The question was which of 13 crystals that contain aluminium has a band gap of 7.69 eV, within 0.30 eV. I calculated the band gap one candidate at a time with RPBE in ABINIT. Before these calculations, I relaxed the structures with PBEsol. Here are the known values of the mean atomic mass for all the candidates.

| candidate | mean atomic mass (u) |
|---|---|
| Al4As3P (Pm) | 45.46 |
| AlInP2 (P-4m2) | 50.94 |
| RbKAl2F8 (Cmmm) | 27.54 |
| KAlF4 (P4/mbm) | 23.68 |
| Al3InN4 (P3m1) | 31.47 |
| ZnAlInO4 (R3m) | 38.74 |
| Al2SbAs (P-4m2) | 62.66 |
| Al3InP4 (P-43m) | 39.96 |
| Al3SbN2 (P3m1) | 38.45 |
| AlIn3P4 (P-43m) | 61.92 |
| Al2O3 (Cmc2_1) | 20.39 |
| AlBN2 (R3m) | 16.45 |
| Al3SbP2 (P3m1) | 44.11 |

To choose, I relied on what earlier results show for crystals that contain aluminium: where the mean atomic mass is higher, the band gap is mostly smaller.

1. First up was AlIn3P4, with a result of 1.39 eV.
2. Since the result was too low, I moved to a crystal with a lower mean atomic mass, RbKAl2F8 (27.54 u), and got 7.56 eV.

This one fits, and the search ended after two runs.